## A search of films with (111) faces for a prescribed work function

For 11 films with (111) faces, the work function is not yet known. The crystal that reaches 4.833 eV, within 0.050 eV, is located by calculating the candidates successively with PBEsol in GPAW 26.7.0. For each of the candidates, the mean nearest-neighbour distance is already known from previous calculations and is shown below.

| candidate | crystal structure | film | mean nearest-neighbour distance (Å) |
|---|---|---|---|
| Cd3Ni2Ag3(111) | – | 9 Å, Cd at the surface | 2.709 |
| Ag2Mo9(111) | – | 10 Å, Ag at the surface | 2.626 |
| Al6GaAg(111) | – | 9 Å, Ga at the surface | 2.816 |
| AlNi3(111) | Cu3Au type | 6.1 Å | 2.456 |
| YIn3(111) | Cu3Au type | 10.5 Å | 3.162 |
| Sn(111) | – | 8 Å, Sn at the surface | 3.156 |
| Li2ZnCd(111) | – | 8 Å, Zn at the surface | 2.709 |
| TaRu3(111) | Cu3Au type | 4.5 Å | 2.559 |
| Pd(111) | fcc | 9.0 Å | 2.737 |
| Al2In4Au3(111) | – | 11 Å, Al at the surface | 2.777 |
| LaPd3(111) | Cu3Au type | 9.6 Å | 2.853 |

For films with (111) faces, previous results indicate that the work function is mostly smaller where the mean nearest-neighbour distance is larger. The choice of the next candidate is based on this trend.

1. The first candidate is Cd3Ni2Ag3(111), for which the work function comes out as 4.469 eV.
2. As the result falls short of the target, the next candidate should have a smaller mean nearest-neighbour distance. Ag2Mo9(111), with 2.626 Å, gives 4.217 eV.
3. Against the expected tendency, Ag2Mo9(111) lies further from the target. Evidently the mean nearest-neighbour distance does not determine the result alone. The search proceeds. Since the value is too low, AlNi3(111) is calculated next, its mean nearest-neighbour distance (2.456 Å) being smaller. The result is 4.927 eV.
4. According to a linear estimate, a mean nearest-neighbour distance of approximately 2.479 Å should meet the target. The nearest of the remaining crystals is TaRu3(111), whose mean nearest-neighbour distance is 2.559 Å, and the calculation gives 4.798 eV.

Since this result is within the tolerance, the crystal in question is the one looked for.